### Screening crystals that contain titanium by band gap

Here the task is to find, among 15 crystals that contain titanium, a crystal whose band gap is 5.140 eV, with a tolerance of 0.200 eV. Each candidate is calculated separately with r2SCAN+D3(BJ)-ATM, running the unnamed code. I start from the formation energy of the candidates, which is known from earlier calculations:

| candidate | structure | formation energy (eV/atom) |
|---|---|---|
| HfTiSi3Ge | C2 | -0.48 |
| TiNb2SnS8 | P3m1 | -1.14 |
| Sr4TiSnO8 | C2/m | -3.04 |
| TiNbSi3Ge | C222 | -0.51 |
| ZrTiC2 | P4/mmm | -0.97 |
| TiSiO4 | I-4m2 | -3.05 |
| CaTiO3 | R-3 | -3.44 |
| Zr3TiN4O2 | Amm2 | -2.30 |
| TiSnO4 | I-4m2 | -2.54 |
| Ti2SiGeO8 | I-4m2 | -2.76 |
| TiSiN2O | P2_1 | -1.90 |
| Li2TiF6 | P4_2/mnm | -3.52 |
| TiTe | WC type | -0.75 |
| TiV2RuO8 | Imm2 | -2.42 |
| TiSiC2 | R3m | -0.24 |

Among crystals that contain titanium, a higher formation energy has mostly gone with a smaller band gap in earlier results, so I let that steer the search. The first candidate is ZrTiC2. It gives 0.000 eV. The result is too low. The next candidate should have a lower formation energy, so I take Li2TiF6, with -3.52 eV/atom, and obtain 5.109 eV. That meets the target 5.140 eV within the tolerance, so the search ends with this crystal.